Using PBE in Quantum ESPRESSO 7.5, runs on HfTiN2 (P-6m2) are made at several values of thickness of a film with (11-20) faces until the density of states near the Fermi level comes to 0.650 states/eV per atom, within 0.005 states/eV per atom. No settings other than 4.6, 6.1, 7.6 and 9.2 Å could be computed in this series.

Starting at 7.6 Å, the calculation yielded 0.607 states/eV per atom.
As the value is too low and the direction is not yet known, a second point was calculated at 9.2 Å. The result was 0.584 states/eV per atom.
The result moved away from the target, so the setting was changed in the opposite direction, to 6.1 Å. It gave 0.647 states/eV per atom.
This result falls within the accepted tolerance around the target of 0.650 states/eV per atom. No further setting was tested.